This search varies the share of Si replaced by Ge for Pt2Si (I4/mmm). The target is a volume per atom of 15.65 Å³, give or take 0.05 Å³. The calculations use PET-OMAD-S in UPET 0.3.1. The settings available for runs are 25, 50, 75 and 100 %, and no others.

At 75 %, the first run yields 16.12 Å³. This is too high. One run does not show which way to go. A second run at 25 % gives 15.55 Å³.

Between 25 % and 75 %, the value must pass the target. A run at 50 % gives 15.82 Å³. The search ends without a match. Settings 25 % and 50 % are neighbours, and 15.65 Å³ falls between their results. Neither lies within the tolerance. Closest is 25 %, which gives 15.55 Å³. Interpolating between the two results gives about 34 %.